## Screening crystals of space group I4/mmm for a chosen minimum direct gap

Task: find which of 9 crystals of space group I4/mmm had a minimum direct gap of 1.816 eV, within 0.050 eV. The minimum direct gap was calculated with TASK in VASP, one candidate at a time. The calculations started from structures already relaxed with r2SCAN.

Listed below is the mean atomic mass of each candidate, known in advance.

```
candidate  mean atomic mass (u)
BaMg2As2                   67.2
BaMg2Sb2                   85.9
Sr2TiO4                    41.0
BaMg2P2                    49.6
Ba2SnO4                    65.3
Mg4Bi2O                    75.9
SrCaSb                     83.2
Ti3Bi4O12                  61.7
Ca4Bi2O                    84.9
```

Guide for the choice: in earlier results for crystals of space group I4/mmm, those with a higher mean atomic mass mostly had a smaller minimum direct gap.

A first calculation on Ba2SnO4 gave a minimum direct gap of 4.607 eV. To bring the value down toward the target, a higher mean atomic mass was tried: Ca4Bi2O, at 84.9 u, which gave 2.180 eV. Result too high. Moved to a higher mean atomic mass with BaMg2Sb2 (85.9 u): 1.849 eV. The value fell within the tolerance, so the search ended with this crystal.